At which biaxial strain in the (0001) plane does the density of MgAl2C2 (P-3m1) come to 2.96 g/cm³, within 0.01 g/cm³? This is answered with calculations using MACE-MPA-0+D3(BJ) in MACE 0.3.16. The choice is limited to -1.2, 0, +1.2 and +2.4 %, because runs were possible only at these settings.

We start at 0 %, which gives 3.01 g/cm³.

Up to this point the value was too high. It is known that stretching a crystal usually lowers its density, so the search moved to +1.2 % and obtained 2.96 g/cm³.

The difference from the target is within the tolerance, and the search was complete after two runs.